**Search for a target electron affinity among films that contain gallium**

Among 10 films that contain gallium, we seek one with an electron affinity of 3.88 eV within 0.06 eV. The electron affinity is calculated for one candidate at a time with PBEsol+D3 in SIESTA. All calculations were performed on structures previously relaxed at the PBEsol level.

The band gap of each candidate, known from earlier calculations, is listed below.

```
candidate          crystal structure                    film  band gap (eV)
AlGaInSb3(100)                  Imm2                   8.9 Å           0.70
Ga5As3P2(11-20)                  R3m                   7.9 Å           1.04
AlGa2As2P(11-20)                P3m1                   4.0 Å           1.78
Al4GaP5(11-20)                   R3m                   5.8 Å           0.30
GaInO3(100)                     C2/m                  12.7 Å           1.73
GaAlN2(11-20)                   P3m1                   6.3 Å           2.32
LaGaO3(11-20)                   R-3c                  11.1 Å           2.74
AlGaAg2As2I2(100)                 C2                   6.1 Å           1.24
Ga2SbAs(110)                       –  9 Å, As at the surface           0.67
Ga2BiSb(110)                       –  9 Å, Bi at the surface           0.36
```

Earlier results for films that contain gallium show that those with a larger band gap mostly have a smaller electron affinity. This tendency guides the choice of candidates.

Calculation of the electron affinity of Ga2SbAs(110), the first candidate, gives 3.98 eV. With the result too high, AlGaInSb3(100) is selected for its larger band gap (0.70 eV). Its calculated value is 3.84 eV. Its result meets the target of 3.88 eV, so this is the crystal that was looked for.